Selecting one of the crystals of three elements by band gap

I looked among 13 crystals of three elements for a band gap of 2.01 eV, within 0.20 eV. The band gap was calculated for one candidate after another, with HSE06 in VASP. I had relaxed the crystal structures with PBE before these calculations. Below, each candidate is listed with its known mean atomic mass.

```json
[
  {"candidate": "SrZrO3", "structure": "cubic perovskite", "mean atomic mass (u)": 45.37},
  {"candidate": "Sn2Pb3S5", "structure": "C2/m", "mean atomic mass (u)": 101.93},
  {"candidate": "CdSeO4", "structure": "Cmcm", "mean atomic mass (u)": 42.56},
  {"candidate": "K2SnCl6", "structure": "Fm-3m", "mean atomic mass (u)": 45.51},
  {"candidate": "Ga3InN4", "structure": "P3m1", "mean atomic mass (u)": 47.50},
  {"candidate": "Mg4CdSe5", "structure": "R3m", "mean atomic mass (u)": 60.45},
  {"candidate": "Sn3PbTe4", "structure": "Pm-3m", "mean atomic mass (u)": 134.22},
  {"candidate": "SnPbBi2", "structure": "P3m1", "mean atomic mass (u)": 185.97},
  {"candidate": "HfSi2O6", "structure": "C222", "mean atomic mass (u)": 36.74},
  {"candidate": "RhAgO2", "structure": "R-3m", "mean atomic mass (u)": 60.69},
  {"candidate": "LuHS", "structure": "P4/nmm", "mean atomic mass (u)": 69.35},
  {"candidate": "LiZnN", "structure": "P4/nmm", "mean atomic mass (u)": 28.78},
  {"candidate": "Li5Br4Cl", "structure": "I4/mmm", "mean atomic mass (u)": 38.98}
]
```

For crystals of three elements, earlier results indicate that a higher mean atomic mass mostly goes with a smaller value of band gap, and I chose the candidates with this in mind.

My first calculation was for Sn2Pb3S5. The result is 0.46 eV. That is too low, so I turned next to a crystal with a lower mean atomic mass: LuHS, whose mean atomic mass is 69.35 u. It gives 1.25 eV. The linear estimate from the last two results is a mean atomic mass of about 38.01 u. Among the remaining crystals, Li5Br4Cl with 38.98 u is nearest, and its result is 6.30 eV. A straight line through the last two results puts the target at a mean atomic mass of about 64.78 u. Of the remaining candidates, RhAgO2 comes nearest, at 60.69 u. It gives 2.12 eV. This crystal is the one I was looking for.